For InCuO2 (R-3m), the task is to locate the share of In replaced by Sc that gives a Debye temperature of 472.4 K, with a tolerance of 6.0 K. The runs are done with HSE06 in the unnamed code. We cannot choose the setting freely, because runs are possible only at 0, 33.3, 66.7 and 100 %.

A first calculation at 0 % yields 355.7 K. Since the first run, made at the end of the range, gave a value that was too low, every setting that could raise it lies on the same side. We take 66.7 % next and find 418.7 K. That step was not large enough, although the direction was correct. At 100 %, further along, the result is 475.2 K. This agrees with the target within the tolerance, which concludes the search.

For reference, the runs described in this section are gathered below, listed in the order in which they were performed.

| share replaced (%) | elastic Debye temperature (K) |
|---|---|
| 0 | 355.7 |
| 66.7 | 418.7 |
| 100 | 475.2 |